**Finding a target minimum optical phonon frequency among crystals of space group P2_13**

Our goal is a minimum optical phonon frequency of 112 cm⁻¹, within 4 cm⁻¹, and the candidates are 9 crystals of space group P2_13. Each is calculated separately with r2SCAN using VASP 6.6.1. Earlier calculations give the bulk modulus of each candidate, and these values are listed in the table below.

<table>
<tr><th>candidate</th><th>bulk modulus (GPa)</th></tr>
<tr><td>CoSi</td><td>247</td></tr>
<tr><td>RuSi</td><td>222</td></tr>
<tr><td>IrSi</td><td>270</td></tr>
<tr><td>IrSbTe</td><td>134</td></tr>
<tr><td>IrSbS</td><td>152</td></tr>
<tr><td>IrSbSe</td><td>143</td></tr>
<tr><td>OsSi</td><td>225</td></tr>
<tr><td>RhSi</td><td>246</td></tr>
<tr><td>FeSi</td><td>245</td></tr>
</table>

Earlier results for crystals of space group P2_13 show that those with a higher bulk modulus mostly have a higher minimum optical phonon frequency as well. This trend guides the choice of which candidate to try next. We start with CoSi, for which the calculation gives 208 cm⁻¹. That result is too high, so a crystal with a lower bulk modulus comes next: IrSbSe, whose bulk modulus is 143 GPa. It gives 104 cm⁻¹. A straight line through the last two results puts the target at a bulk modulus of about 151 GPa. Of the candidates left, IrSbS comes nearest, at 152 GPa, and it gives 110 cm⁻¹. Because this result meets the target of 112 cm⁻¹ within the tolerance, this crystal is the one the search was after.